## The Fermi velocity of TaS2 (CdI2 type) as a function of strain along [1-100] under uniaxial stress

This exercise finds the strain along [1-100] under uniaxial stress giving TaS2 (CdI2 type) a Fermi velocity of 5.578 ×10⁵ m/s, within 0.010 ×10⁵ m/s. All runs are LDA calculations in SIESTA. The choice of settings is limited to -1, -0.5, 0, +0.5 and +1 %.

Starting at 0 % gives 5.726 ×10⁵ m/s. The result exceeds the target. A second run at −1 % is needed to see the trend, and it yields 5.860 ×10⁵ m/s. A straight line through the last two points hits the target at about +1.10 %. At +1 %, the closest available, we obtain 5.579 ×10⁵ m/s. This falls within the tolerance. The search is complete after three runs.

Below, the runs described above are listed in the order they were made.

```
strain (%)  mean Fermi velocity (×10⁵ m/s)
0                                    5.726
−1                                   5.860
1                                    5.579
```